Candidates come from a set of 11 films with (001) faces that contain oxygen, and PBE calculations in the unnamed code give the ionisation energy of each in turn until one reaches 6.90 eV, within 0.09 eV. From earlier calculations, the band gap of every candidate is already known:

| candidate | crystal structure | film | band gap (eV) |
|---|---|---|---|
| Fe2TeO6(001) | P4_2/mnm | 17.9 Å | 0.149 |
| Si2GeO6(001) | – | 8 Å, Ge at the surface | 1.100 |
| SiGeO4(001) | P2_1/c | 9.4 Å | 2.642 |
| In2WO6(001) | P4_2/mnm | 9.6 Å | 1.416 |
| PbSeO3(001) | P2_1/m | 19.2 Å | 3.082 |
| FeSiO3(001) | C2/c | 9.9 Å | 0.230 |
| TaInO4(001) | P2/c | 10.4 Å | 2.627 |
| Si2SnO6(001) | – | 8 Å, Sn at the surface | 0.217 |
| MgGeO3(001) | C2/m | 17.2 Å | 1.432 |
| GaInO3(001) | C2/m | 11.9 Å | 0.512 |
| GeSnO4(001) | P2_1/c | 7.7 Å | 1.232 |

The choice follows a trend in earlier results for films with (001) faces that contain oxygen: where the band gap is larger, the ionisation energy is mostly higher as well.

We start with FeSiO3(001), which gives 4.90 eV. This is too low, so the next candidate has a larger band gap: SiGeO4(001), at 2.642 eV. It gives 7.10 eV. From a straight line through the two latest points, the target lies at a band gap of about 2.423 eV. Among the rest, TaInO4(001) with 2.627 eV is closest. It returns 6.72 eV. This concludes the search with no crystal found. The data collected so far, together with the rule that steers the search, require band gap between 2.627 eV and 2.642 eV for a crystal at 6.90 eV. None of the remaining candidates meets this condition. The closest case is that of TaInO4(001), at 6.72 eV, and the search stops after three runs.